Here the question is which of 13 films that contain niobium gives a density of states near the Fermi level of 0.436 states/eV per atom. A deviation of 0.020 states/eV per atom is allowed. The density of states near the Fermi level is calculated candidate by candidate, using PBEsol in Quantum ESPRESSO.

Each candidate's mean nearest-neighbour distance comes from an earlier calculation. The table gathers these values.

```
candidate        crystal structure    film  mean nearest-neighbour distance (Å)
TaNbAsP(010)                  Imm2  10.2 Å                               2.5116
Nb2W(001)                     Fmmm  13.7 Å                               2.7397
Zr2Ti2NbN5(100)               C2/m  13.4 Å                               2.0780
Nb2RuWN3(100)                 Imm2  10.5 Å                               2.0708
TaNbRu2(100)                  P2/m   4.5 Å                               2.5608
TaNbC2(11-20)                P-6m2   6.1 Å                               2.0986
TiNbCu2(100)                  P2/m   9.6 Å                               2.6050
Ta5NbC3N3(010)                Amm2   9.1 Å                               2.0508
Ti2NbAl3(10-10)              P-3m1  15.6 Å                               2.6530
Nb2C(11-20)              CdI2 type   6.2 Å                               2.0976
NbVSe4(100)                   Cmmm  17.3 Å                               2.4440
NbRuO4(100)                   Cmmm   9.7 Å                               1.9435
NbMo5(010)                    Cmmm   6.7 Å                               2.6684
```

The choice is guided by earlier results. In films that contain niobium, the mean nearest-neighbour distance and the density of states near the Fermi level mostly rise together. A larger mean nearest-neighbour distance points to a higher density of states near the Fermi level. Ti2NbAl3(10-10) is calculated first. The result is 0.784 states/eV per atom. The result is above the target. A crystal with a smaller mean nearest-neighbour distance is needed. TaNbC2(11-20) has a mean nearest-neighbour distance of 2.0986 Å, and it gives 0.448 states/eV per atom. The value lies within the tolerance. The crystal we wanted has been found.